# Density of states near the Fermi level across crystals of space group P4/mmm

Which of 14 crystals of space group P4/mmm has a density of states near the Fermi level of 0.05 states/eV per atom, within 0.01 states/eV per atom? Candidates are calculated one at a time with HSE06 in VASP 6.6.1. Structures were relaxed beforehand with PBEsol.

Already available for every candidate is the mean atomic mass, listed here.

| candidate | mean atomic mass (u) |
|---|---|
| Cr5Mo3 | 68.5 |
| ZrGa5Co | 71.3 |
| Zn3BN3 | 35.6 |
| CuAg | 85.7 |
| Fe2Ni2Pt5Si | 123.3 |
| CsZn4Sb2As | 89.1 |
| MnCd2 | 93.3 |
| Re5Mo3 | 152.4 |
| Cd3BN3 | 55.7 |
| Co2NiIr | 92.2 |
| YGa5Co | 70.9 |
| DyGa5Co | 81.4 |
| CsZn4Bi2As | 110.9 |
| FeCu | 59.7 |

Within crystals of space group P4/mmm, earlier results mostly pair a higher mean atomic mass with a higher density of states near the Fermi level. The selection follows this. The search starts with Zn3BN3, whose density of states near the Fermi level comes out at 0.02 states/eV per atom. Too low. Next is Cd3BN3, which has a higher mean atomic mass (55.7 u), giving 0.05 states/eV per atom. Close enough to 0.05 states/eV per atom. This crystal is the one, found after two runs.